Picking out one of the indium-doped crystals by its substitution energy

We are looking for a crystal among 11 indium-doped crystals whose substitution energy is 0.47 eV to within 0.10 eV. The substitution energy is calculated for one candidate after another, using r2SCAN+rVV10 in the unnamed code. For each candidate, the change in volume per atom is known from previous calculations. These values are collected here.

| candidate | crystal structure | defect | change in volume (%) |
|---|---|---|---|
| ZnCd2Te3 | Imm2 | In-doped, cell of 30 atoms | 2.458 |
| V2AuPdS4 | P-3m1 | In-doped, cell of 32 atoms | 6.719 |
| Ti3PbO7 | P2_1/m | In-doped, cell of 44 atoms | -0.895 |
| GeSb2Te4 | R3m | In-doped, cell of 28 atoms | -0.886 |
| Cu2O | Pn-3m | In-doped, cell of 48 atoms | 2.388 |
| CaNiGe | P4/nmm | In-doped, cell of 24 atoms | 2.562 |
| LuRu2Si2 | I4/mmm | In-doped, cell of 25 atoms | 2.771 |
| TiZnO3 | R3c | In-doped, cell of 40 atoms | 1.391 |
| GeSnO4 | Cmmm | In-doped, cell of 24 atoms | 4.814 |
| Sr2SnO4 | Cmce | In-doped, cell of 28 atoms | 1.065 |
| GaCuHg2S4 | I-4 | In-doped, cell of 32 atoms | 1.001 |

Our choice was guided by earlier results for indium-doped crystals, which show that those with a larger change in volume per atom mostly also have a higher substitution energy.

We begin the search with In-doped GaCuHg2S4 and obtain a substitution energy of -0.24 eV. Since we are below the target, we look for a larger change in volume per atom. For In-doped Cu2O it is 2.388 %, and the result is 0.16 eV. Drawing a straight line through the last two results, we expect the target near a change in volume per atom of 3.463 %. The closest remaining candidate is In-doped LuRu2Si2 (2.771 %), which yields 2.76 eV. This is too high, so we next take a crystal with a smaller change in volume per atom: In-doped ZnCd2Te3, whose change in volume per atom is 2.458 %. It gives 1.11 eV. After four runs, the search ends without a match. The results so far and the rule that guided the search indicate that the crystal we want should have a change in volume per atom between 2.388 % and 2.458 %. None of the candidates left untried falls in that range, however. The closest result came from In-doped Cu2O, at 0.16 eV.